Calculations with GPAW 26.7.0 at the RPBE level were carried out candidate by candidate to find which of 13 crystals that contain hafnium has a band gap of 2.880 eV within 0.200 eV. All calculations were carried out on structures that had been relaxed beforehand using PBE. The table below gives the known mean atomic mass for all candidates.

```
candidate           mean atomic mass (u)
ZrHfSi4 (F222)                     63.68
Hf8AlGa3 (P422)                   138.67
Zr3HfO8 (I-42m)                    48.35
HfSiO4 (F-43m)                     45.10
ZrHfPb2O6 (P4/mmm)                 78.01
HfSiTe (P4/nmm)                   111.39
Ba2ZrHfO6 (P4/mmm)                 64.04
HfWO4 (Cmmm)                       71.05
Ba3HfO5 (I4/mcm)                   74.50
Mg2HfSiO6 (R3)                     35.12
HfO2 (fluorite)                    70.16
HfGa (WC type)                    124.11
Ba2ZrHfTe6 (P-3m1)                131.00
```

For crystals that contain hafnium, earlier results indicate that the band gap is mostly smaller where the mean atomic mass is higher. We use this to guide the choice. The first candidate is HfO2, with a calculated band gap of 3.910 eV. Being too high, this led us to a candidate with a higher mean atomic mass, namely ZrHfPb2O6 (78.01 u), for which the calculation gives 2.434 eV. On a linear estimate from the two most recent results, the target corresponds to a mean atomic mass near 75.64 u. The closest remaining candidate is Ba3HfO5, at 74.50 u. Its result is 2.802 eV. This matches the target of 2.880 eV within the tolerance, so this crystal is the one in question.